Runs with PBE+D3 in CP2K are used to determine the pressure at which CdSe (zinc blende) has a density of 5.67 g/cm³, within 0.02 g/cm³. The settings open to calculation are limited to 0, 1.5, 3 and 4.5 GPa.

The first run, at 3 GPa, gives 5.81 g/cm³.

At this stage the result is too high. It is known that pressure raises the density, so the search moved to 0 GPa, which gave 5.51 g/cm³.

A straight line through the last two runs reaches the target at about 1.6 GPa. The nearest available setting is 1.5 GPa, which gives 5.67 g/cm³.

As this is within the tolerance around the target, the search ends.

All runs described above are listed below in the order in which they were carried out.

| pressure (GPa) | density (g/cm³) |
|---|---|
| 3 | 5.81 |
| 0 | 5.51 |
| 1.5 | 5.67 |